### Finding the biaxial strain in the (0001) plane at which ZrTiW3C5 (R3m) has the desired in-plane stress

Calculations with SevenNet-0, run in SevenNet 0.13.0, are used to find the biaxial strain in the (0001) plane that gives ZrTiW3C5 (R3m) an in-plane stress of 1.565 GPa within 0.300 GPa. The runs are restricted to the settings -2.4, -1.2, +1.2 and +2.4 %. Intermediate values cannot be computed.

Starting at -2.4 %, the result is -3.424 GPa.

As more stretching needs more tensile stress, and the present result is too low, the setting -1.2 % lies on the appropriate side. Its run gives -1.764 GPa.

From a straight line through the last two points, about +1.2 % is expected to meet the target. The nearest setting is +1.2 %, and it gives 1.595 GPa.

This result, 1.595 GPa at +1.2 %, meets the target of 1.565 GPa. The search ends after three runs.